**Searching crystals of space group R3m that contain phosphorus for a given formation energy**

Here the aim is to find, among 9 crystals of space group R3m that contain phosphorus, one with a formation energy of -0.1804 eV/atom, within 0.0100 eV/atom. The calculations use LDA in VASP and cover one candidate at a time.

The following table collects known values. It lists the volume per atom of each candidate, as found in earlier calculations.

```
candidate	volume per atom (Å³)
Ga2SbP	23.59
AlIn4As2P3	24.84
Ga2AsP	20.83
AlGa4Sb3P2	24.62
AlGa4Bi3P2	26.15
Ga3InSbP3	22.79
AlGa4As3P2	21.18
AlIn3Sb3P	29.92
In5SbAs2P2	27.58
```

Earlier results for crystals of space group R3m that contain phosphorus show that those with a larger volume per atom mostly have a higher formation energy. This guides the choice.

The search begins with AlGa4Bi3P2, which gives -0.0148 eV/atom. Since this is too high, AlGa4As3P2 is chosen next. Its volume per atom, 21.18 Å³, is smaller. It gives -0.3782 eV/atom. On a straight line through the last two points, the target lies at a volume per atom of about 23.89 Å³. Ga2SbP, with 23.59 Å³, is nearest among those left. Its result is -0.1849 eV/atom. This is the crystal that was looked for. The search ends here.